The biaxial strain in the (001) plane at which the volume per atom of NbP (I4_1md) reaches 15.389 Å³, within 0.030 Å³, was determined by calculations with PBEsol in Quantum ESPRESSO. The answer has to be looked for among -2, -1, 0, +1 and +2 %, since runs are possible at these settings only.

First, a run at 0 % was made, giving 15.541 Å³. So far the value is too high. The next setting, -1 %, was picked on the side indicated by the fact that stretching a crystal usually gives it more volume, and it gave 15.387 Å³. That meets the target: at -1 %, a value of 15.387 Å³ was obtained, after two runs in total. From interpolation between the runs, about -0.99 % would be needed for exactly 15.389 Å³.